**Target ionisation energy in sheets that contain copper**

This search looks for an ionisation energy of 7.56 eV, within 0.08 eV, among 12 sheets that contain copper. Each candidate is calculated in turn, using PBE in VASP 6.6.1. Below is the mean nearest-neighbour distance for each candidate. These values come from earlier calculations.

| candidate | mean nearest-neighbour distance (Å) |
|---|---|
| CuAgI2 | 2.707 |
| CuAuCl2O4 | 1.734 |
| Cu2ReBr6 | 2.395 |
| CuAuO4F2 | 1.633 |
| Cu2Te4BrCl | 2.462 |
| Cu2SO4 | 1.601 |
| MnCu2Br6 | 2.373 |
| CuCl2 | 2.282 |
| InCuSe2 | 2.636 |
| InCuTe2 | 2.817 |
| CuTe2Br | 2.517 |
| CuF2 | 1.930 |

Among sheets that contain copper, a larger mean nearest-neighbour distance mostly goes with a lower ionisation energy. Earlier results show this, and the search uses it. First candidate: CuCl2. Result: 6.60 eV. The result is below the target. Next is CuF2, whose mean nearest-neighbour distance is smaller, at 1.930 Å. It gives 7.61 eV. The search is complete. This is the crystal it was looking for.